Using CP2K 2026.2 with PBE, candidates from 9 crystals that contain fluorine are calculated one by one until the Young's modulus matches 82.97 GPa within 2.00 GPa. Earlier calculations give the mean nearest-neighbour distance of each candidate, listed in the table below.

| candidate | structure | mean nearest-neighbour distance (Å) |
|---|---|---|
| KLuF4 | R-3m | 2.29 |
| NaLi2F3 | Immm | 2.06 |
| RbKCu2F6 | Fm-3m | 2.23 |
| CsSrF3 | cubic perovskite | 2.63 |
| LuScF6 | P2/m | 2.16 |
| Cs2SrPbF6 | Fm-3m | 2.64 |
| CsHgF3 | cubic perovskite | 2.54 |
| K2MgZnF6 | Fm-3m | 2.21 |
| ZnF2 | rutile | 2.07 |

Earlier results for crystals that contain fluorine show that those with a larger mean nearest-neighbour distance mostly have a lower Young's modulus, and this guides the choice.

1. First, CsHgF3 is calculated, giving 45.65 GPa.
2. The result is too low, so the search moves to a smaller mean nearest-neighbour distance. For ZnF2, with 2.07 Å, the value is 86.93 GPa.
3. The last two results, joined by a straight line, point to a mean nearest-neighbour distance of about 2.12 Å. Of those left, LuScF6 with 2.16 Å is nearest. It yields 90.82 GPa.
4. The result for LuScF6 moved away from the target, against the rule of thumb, so mean nearest-neighbour distance is not all that counts. The search goes on. Since the result is too high, we pick a crystal with a larger mean nearest-neighbour distance, namely RbKCu2F6 (2.23 Å), and get 82.98 GPa.

The search among the candidates therefore ends with this crystal, whose result lies within the tolerance.